The task: find, among 14 crystals of the Cu3Au type, a crystal whose minimum optical phonon frequency equals 141 cm⁻¹ to within 4 cm⁻¹. PBE calculations in VASP handle one candidate at a time.

For each candidate, the mean atomic mass is already known:

| candidate | mean atomic mass (u) |
|---|---|
| LaBi3 | 191.5 |
| NbCo3 | 67.4 |
| Co3W | 90.2 |
| Ta3Ag | 162.7 |
| ZrCd3 | 107.1 |
| Cu3Pt | 96.4 |
| FePt3 | 160.3 |
| ScIr3 | 155.4 |
| Cu3Au | 96.9 |
| AlPt3 | 153.1 |
| NbIr3 | 167.4 |
| NbRh3 | 100.4 |
| Nb3Si | 76.7 |
| Al3Co | 35.0 |

We let earlier results guide the choice: for crystals of the Cu3Au type, the minimum optical phonon frequency is mostly lower where the mean atomic mass is higher. FePt3 comes first. Its minimum optical phonon frequency is 102 cm⁻¹. We need a lower mean atomic mass and take ZrCd3, with 107.1 u. It returns 90 cm⁻¹. With ZrCd3, the value moves the wrong way, which shows that the mean atomic mass is not the only factor. We keep searching. Since the value is too low, we choose Al3Co, with a lower mean atomic mass of 35.0 u, and obtain 142 cm⁻¹. That matches the target 141 cm⁻¹ within the tolerance, and the search stops at this crystal after three runs.